### A crystal with the wanted effective electron mass, picked from crystals that contain phosphorus

Task: among 13 crystals that contain phosphorus, find one with an effective electron mass of 1.066 mₑ to within 0.020 mₑ. Candidates are calculated one after another with r2SCAN in VASP. Structures come from an earlier relaxation with PBEsol. Below is the band gap per candidate, as found in earlier calculations.

| candidate | band gap (eV) |
|---|---|
| B2PN (R3m) | 0.4 |
| Ba3SrMg2P3Cl3 (Cm) | 0.4 |
| Na9Sb2P (Immm) | 1.2 |
| AlInP2 (R3m) | 1.7 |
| Ba2Sr2Mg2P3Cl3 (Cm) | 0.3 |
| CsSbP2O8 (P-3) | 3.8 |
| Ca4SbPO (Amm2) | 1.4 |
| B4As2PN (P-42m) | 0.4 |
| Al4GaP5 (R3m) | 1.8 |
| Li4SiPCN3 (Amm2) | 1.7 |
| Ga3SbAsP (Imm2) | 0.7 |
| Ca2MgP2H4O10 (P-1) | 6.4 |
| Ga3BP4 (R3m) | 1.0 |

Earlier results for crystals that contain phosphorus show that those with a larger band gap mostly have a larger effective electron mass, which helps pick the next candidate.

We started with B2PN. Its effective electron mass comes out at 0.397 mₑ. Below target. Next is CsSbP2O8, with a larger band gap (3.8 eV). Result: 1.053 mₑ. This is the crystal we were looking for, found after two runs.